Searching crystals of space group P4/mmm for a chosen effective electron mass

We ask which of 8 crystals of space group P4/mmm has an effective electron mass of 0.27 mₑ, within 0.01 mₑ. The effective electron mass is calculated with PW91 in GPAW, one candidate at a time.

Each candidate's minimum direct gap is known from earlier calculations. These values are shown below.

```
candidate,minimum direct gap (eV)
Ba2InAgO4,1.49
Lu2ScAlO6,2.96
Y2ScAlO6,2.63
Ca2InAgO4,1.79
Sr2InAgO4,1.69
SrCaSn2O6,2.23
La2ScAlO6,3.06
BaSrF4,6.69
```

Within crystals of space group P4/mmm, earlier results link a larger minimum direct gap to a larger effective electron mass in most cases, which offers a guide for the search. We begin with Y2ScAlO6, for which the calculation gives 0.50 mₑ. Since the value is too high, we move to a crystal with a smaller minimum direct gap, namely Ba2InAgO4 at 1.49 eV. Its result is 0.27 mₑ. The search thus ends with this crystal, which matches the target of 0.27 mₑ within the tolerance. In total it took two runs.